Take Ir (hcp). Which biaxial strain in the (0001) plane gives it a Fermi velocity of 5.697 ×10⁵ m/s, to within 0.020 ×10⁵ m/s? We'll find out by running PBE in VASP. We can't pick any setting we like. We can run at -3, -2, -1 and 0 %, and only there.

Let's begin at 0 %. We get 5.226 ×10⁵ m/s. The first run used the extreme setting. Its value came out too low. That leaves one direction. We try −1 % and get 5.432 ×10⁵ m/s. Put a straight line through those two points. The target sits at roughly −2.3 %. We run −2 %, the nearest setting, and get 5.578 ×10⁵ m/s. A linear estimate from the last two runs says about −2.8 %. Closest available is −3 %. It gives 5.702 ×10⁵ m/s. That is inside the tolerance. We end the search after four runs.